Which biaxial strain in the (001) plane gives LiBO2 (I-42d) an elastic constant C12 of 26 GPa? We accept any result within 1 GPa. To find out, we run PBEsol calculations in Quantum ESPRESSO. Only the following settings can be chosen for a run: -0.75, 0, +0.75 and +1.5 %.

Let us start with +0.75 %. The result is 34 GPa. We are too high. A single run cannot show the right direction. The second run, at -0.75 %, gives 51 GPa.

A linear estimate from the last two runs points to about +1.46 %. We cannot use that exact value. The closest setting is +1.5 %, and it gives 26 GPa. This is within the tolerance. So the search stops here.